To settle which strain along [0001] under uniaxial stress yields a band gap of 0.39 eV for GeSb4Te7 (P-3m1), within 0.01 eV, a series of GLLB-SC calculations was run in GPAW 26.7.0. The geometry of each crystal came from an earlier relaxation with rev-vdW-DF2, a method other than the one used for the values here. Runs are available at -1, -0.5, 0, +0.5 and +1 % and at no other settings.

A first calculation at 0 % yields 0.32 eV.

That is too low, but a single run does not reveal which way to go, so a second run follows at +1 %. It gives 0.39 eV.

This result is close enough to the target of 0.39 eV, and the search stops.